## Finding the biaxial strain in the (001) plane that gives MgZn5O6 (Cm) a target volume per atom

For MgZn5O6 (Cm) we ask which biaxial strain in the (001) plane gives a volume per atom of 11.659 Å³ within 0.010 Å³. The answer comes from a series of PBEsol calculations carried out in SIESTA. Only -2.25, -1.5, -0.75 and 0 % can be chosen as settings for a run.

The starting run at 0 % comes out at 11.781 Å³. At this point the value is too high. Recall that stretching a crystal usually gives it more volume. Following this, we move to -1.5 %, which gives 11.655 Å³. This is close enough to 11.659 Å³, so the search is complete after two runs. Interpolated between the runs, exactly 11.659 Å³ corresponds to about -1.452 %.